The biaxial strain in the (0001) plane at which Sc2Te2Se (R-3m) attains a prescribed mean nearest-neighbour distance

We determine the biaxial strain in the (0001) plane for which the mean nearest-neighbour distance of Sc2Te2Se (R-3m) comes to 2.839 Å, within 0.001 Å, by a sequence of calculations with r2SCAN+rVV10 in VASP. At settings other than 0, +0.8, +1.6 and +2.4 %, no runs could be done.

The calculation at 0 % serves as a starting point and gives 2.832 Å. The current result is too low, and stretching a crystal usually moves its atoms apart. This fixes the side on which the next setting is chosen. At +1.6 % the calculation gives 2.845 Å. A linear estimate from the last two results places the target near +0.86 %. The run is made at +0.8 %, the closest available setting, and yields 2.838 Å. The deviation from the target is now within the tolerance, and the search is concluded.